We searched 11 films that contain hafnium for one with a density of states near the Fermi level of 0.35 states/eV per atom, within 0.03 states/eV per atom, computing the density of states near the Fermi level of each candidate in turn with PBE in GPAW 26.7.0.

The mean nearest-neighbour distance of every candidate is available from earlier calculations and is collected here.

| candidate | crystal structure | film | mean nearest-neighbour distance (Å) |
|---|---|---|---|
| Hf2Ga(101) | I4/mcm | 6.2 Å | 2.78 |
| Sc2Hf3Ta3(0001) | – | 10 Å, Ta at the surface | 2.89 |
| Zr3Hf2Fe(11-20) | – | 10 Å, Fe at the surface | 2.74 |
| ScZrHf2Si4(100) | – | 11 Å, Sc at the surface | 2.61 |
| ZrHfNiP(010) | P2_1/m | 3.6 Å | 2.43 |
| Hf2NiRu(110) | Heusler | 4.5 Å | 2.60 |
| HfSi2(100) | Fddd | 5.1 Å | 2.52 |
| Hf5Nb3W2C10(11-20) | – | 8 Å, W at the surface | 2.15 |
| LuHf(0001) | – | 11 Å, Hf at the surface | 3.14 |
| HfGa(11-20) | WC type | 9.4 Å | 2.85 |
| HfTi2TaSi4(010) | – | 10 Å, Ta at the surface | 2.51 |

Earlier results for films that contain hafnium show that those with a larger mean nearest-neighbour distance mostly have a higher density of states near the Fermi level, which guides the choice among these candidates.

The search began with HfGa(11-20), with a result of 0.87 states/eV per atom.

Too high, so a smaller mean nearest-neighbour distance was needed next. Hf2NiRu(110), with a mean nearest-neighbour distance of 2.60 Å, yields 0.79 states/eV per atom.

The result exceeds the target, so the next choice was ZrHfNiP(010), with its smaller mean nearest-neighbour distance of 2.43 Å. It gives 1.17 states/eV per atom.

Against the rule of thumb, ZrHfNiP(010) took the value further from the target, which shows that the mean nearest-neighbour distance alone does not decide the outcome. The search went on. Since the result is too high, we chose Hf5Nb3W2C10(11-20), whose mean nearest-neighbour distance is smaller at 2.15 Å, and obtained 0.35 states/eV per atom.

This is within the tolerance, so the crystal sought has been found after four runs.